Calculations with optB88-vdW, run in SIESTA, are used to find the pressure that gives NbP (I4_1md) a lattice parameter c of 11.30 Å within 0.01 Å. The runs are restricted to the settings 0, 2.5, 5 and 7.5 GPa. Intermediate values cannot be computed.

The search begins at 0 GPa, with a result of 11.52 Å. It is known that pressure usually shortens the lattice parameters. With the current value too high, this points to 2.5 GPa as the next setting, which gives 11.45 Å. The last two runs, joined by a straight line, point to about 7.9 GPa. At 7.5 GPa, the nearest setting available, the result is 11.30 Å. This is within the tolerance, and the search ends here.